## Finding the share of Mo replaced by V at which Mo (bcc) reaches a set Young's modulus

This search finds the share of Mo replaced by V that gives Mo (bcc) a Young's modulus of 220 GPa, within 9 GPa. Each run is a PET-OMAD-S calculation in UPET. No setting other than 0, 25, 50 and 75 % can be run.

The first run, at 75 %, gives 72 GPa.

The opening run, at an extreme setting, gave too low a value. That leaves settings on a single side. Next is 25 %, with a result of 222 GPa.

This is within the tolerance, so the search ends.

Between the runs, interpolation gives about 25.7 % for a value of exactly 220 GPa.